**Search for a given band gap in crystals that contain nitrogen**

One candidate at a time, HSE06 runs in VASP look for a crystal among 14 crystals that contain nitrogen with a band gap of 1.499 eV, within 0.100 eV. Before these calculations, the crystal structures had been relaxed with PBEsol. The table gives the known mean atomic mass for every candidate.

| candidate | structure | mean atomic mass (u) |
|---|---|---|
| Si3N4 | Fd-3m | 20.04 |
| Y6ScGaN8 | P2/m | 47.51 |
| GaBiN2 | P-4m2 | 76.68 |
| ScGa2InB4N8 | C2 | 28.41 |
| AlInSbN | R3m | 69.39 |
| Y2ScAlN4 | C2/m | 38.22 |
| Hf2SeN2 | Immm | 92.79 |
| MgHfN2 | I4_1/amd | 57.70 |
| YScInN3 | Pmmm | 48.45 |
| MgSiN2 | R3m | 20.10 |
| Zr2HfVN4 | Pmm2 | 58.49 |
| GaAlN2 | P4/mmm | 31.18 |
| Sc2AlInN4 | Pmmm | 35.97 |
| YSc4AlIn2N8 | Pm | 39.84 |

The choice is guided by earlier results for crystals that contain nitrogen: a higher mean atomic mass has mostly come with a smaller band gap.

ScGa2InB4N8 comes first. Its band gap is 3.689 eV. To come down, the next choice is Zr2HfVN4, whose mean atomic mass of 58.49 u is higher. It gives 0.000 eV. From the last two results, a straight line points to a mean atomic mass near 46.27 u. Y6ScGaN8 is nearest among those left, with 47.51 u, and gives 1.301 eV. Since the result falls short of the target, the next candidate is chosen with a lower mean atomic mass. This is YSc4AlIn2N8, with a mean atomic mass of 39.84 u, and its calculation yields 1.992 eV. Outcome: none. By the search rule and the results so far, the mean atomic mass should lie between 39.84 u and 47.51 u. No remaining candidate has a mean atomic mass in that interval. The nearest value came from Y6ScGaN8 (1.301 eV).